The aim is to find the biaxial strain in the (10-10) plane at which the minimum direct gap of Si5SnC6 (P3m1) reaches 2.643 eV, within 0.007 eV. Calculations with r2SCAN in VASP are used to answer this. The crystal structures had been relaxed with PBEsol before these calculations. The choice is limited to -3.6, -2.4, -1.2 and 0 %, because runs were possible only at these settings.

The search begins at −1.2 %, and the result there is 2.745 eV. Because the value is too high and one run gives no direction, a second calculation is done at −3.6 %. The result is 2.646 eV. This is within the tolerance, so the search ended after two runs.